At what biaxial strain in the (0001) plane does InN (wurtzite) reach a volume per atom of 16.545 Å³, to within 0.030 Å³? I run PBE+D3 calculations in SIESTA to answer that. Keep in mind that the setup allows 0, +1, +2 and +3 % and nothing else.

My first run is at +3 %. It gives 16.750 Å³. At this point the result is too high, and stretching a crystal usually gives it more volume. That points to +2 %, and the run there gives 16.565 Å³. It falls within the tolerance, which ends the search after two runs.